Identifying a crystal with a specified formation energy among crystals of space group Cmmm

Calculations with PBE in CP2K were used to find which of 16 crystals of space group Cmmm has a formation energy of -0.8625 eV/atom, within 0.0700 eV/atom. We calculated one candidate at a time.

For each candidate, the volume per atom has been calculated previously. The values are collected below.

| candidate | volume per atom (Å³) |
|---|---|
| Al4Sb3As | 21.7 |
| CaZnAl8Co2 | 17.2 |
| TiSi | 14.6 |
| TiTa4Al18W | 15.7 |
| NbBiN2Cl2 | 19.3 |
| Ti2Ta2CN | 13.3 |
| TiNbSe4 | 23.6 |
| V2GeO | 12.8 |
| VInO4 | 11.7 |
| TaBiN2Cl2 | 19.1 |
| NbRu | 16.1 |
| GeSnS4 | 22.6 |
| Al3Ni2Cu | 12.5 |
| Ti2AlGa | 16.0 |
| HfTi2Pb3O9 | 13.1 |
| AlAsS4 | 19.9 |

The search is guided by a trend seen in earlier results for crystals of space group Cmmm. In these, a larger volume per atom is mostly accompanied by a higher formation energy. The first candidate was HfTi2Pb3O9, with a formation energy of -2.3513 eV/atom. The last result fell short of the target. We therefore moved to a larger volume per atom and calculated Al4Sb3As (21.7 Å³), obtaining 0.1835 eV/atom. A straight line through the last two results puts the target at a volume per atom of about 18.2 Å³. Of the remaining candidates, TaBiN2Cl2 comes nearest, at 19.1 Å³, and it gave -0.4663 eV/atom. From the last two results, a linear estimate puts the target at a volume per atom of roughly 17.5 Å³. Among those left, CaZnAl8Co2 is nearest with 17.2 Å³. It yielded -0.3296 eV/atom. Contrary to the rule of thumb, CaZnAl8Co2 moved the result away from the target. Factors other than the volume per atom must also play a part. Since the value was above the target, we chose a crystal with a smaller volume per atom. The choice was TiSi, at 14.6 Å³, which gave -0.5357 eV/atom. To lower the result, the next candidate needed a smaller volume per atom. Ti2Ta2CN, with 13.3 Å³, gave -0.8800 eV/atom. The search ended with Ti2Ta2CN, which gave -0.8800 eV/atom and met the target of -0.8625 eV/atom.